### Searching crystals that contain aluminium for a given band gap

The task: find, among 10 crystals that contain aluminium, a crystal whose band gap is 3.1 eV within 0.1 eV. We run PBE in SIESTA 5.4.2, one candidate at a time. The atoms sit where a prior PBEsol relaxation put them.

This table gives the known mean atomic mass for every candidate.

```
candidate      structure  mean atomic mass (u)
GaAlP2              P3m1                  39.7
AlGaAu      half-Heusler                  97.9
Al4FeHgS8          F-43m                  44.3
SrHfAl2O6           Imm2                  41.6
AlCuTe2             P3m1                  86.4
NbAlSi2O8          I-4m2                  25.3
YSc2Al3N6             Cm                  28.7
ZrAlN2              R-3m                  36.6
Al2InAs2P           P3m1                  58.3
AlIn2Sb2As          P3m1                  95.8
```

The choice follows a trend seen for crystals that contain aluminium. Earlier results show that a higher mean atomic mass mostly comes with a smaller band gap. The first candidate is Al4FeHgS8, and its band gap comes out as 0.0 eV. Too low. We move to a lower mean atomic mass and take NbAlSi2O8, with 25.3 u, which gives 3.1 eV. NbAlSi2O8 gives 3.1 eV, close enough to 3.1 eV, and we stop after two runs.